The workflow calculates the formation energy of 12 crystals of space group R3, one at a time. It stops when a result lies within 0.0900 eV/atom of -1.8657 eV/atom. The calculations use r2SCAN in the unnamed code. The table below gives the known mean nearest-neighbour distance of each candidate. The values are taken from earlier calculations.

```
candidate   mean nearest-neighbour distance (Å)
MgZnGe2O6                                1.8948
TiFe2BiO6                                1.9900
ScAlGaBiO6                               1.9782
MgZnSi2O6                                1.8108
TiNi4Si3                                 2.3643
Mg2SiGeO6                                1.8468
MgZnSn2O6                                2.0330
Li2TaAsO6                                1.8713
GaIn3O6                                  2.0453
AlGa5As6                                 2.4518
Ni4Si3Sn                                 2.3488
KLiTaNbO6                                1.9947
```

In earlier results for crystals of space group R3, the mean nearest-neighbour distance and the formation energy mostly rise together. Candidates with a larger mean nearest-neighbour distance are therefore expected to have a higher formation energy. This guides the choice.

MgZnSi2O6 is calculated first. It gives -2.6707 eV/atom. The target is higher than this result. The next choice is KLiTaNbO6, whose mean nearest-neighbour distance is larger, at 1.9947 Å. It gives -2.7997 eV/atom. The result for KLiTaNbO6 moved away from the target, against the rule of thumb. So the mean nearest-neighbour distance is not all that counts. The search continues. Since the value is too low, the next crystal needs a larger mean nearest-neighbour distance. TiNi4Si3 has a mean nearest-neighbour distance of 2.3643 Å. Its calculated value is -0.4349 eV/atom. The value is too high. GaIn3O6 is calculated next, because its mean nearest-neighbour distance of 2.0453 Å is smaller. The result is -1.8671 eV/atom. This crystal is the one that was looked for. The search ends here.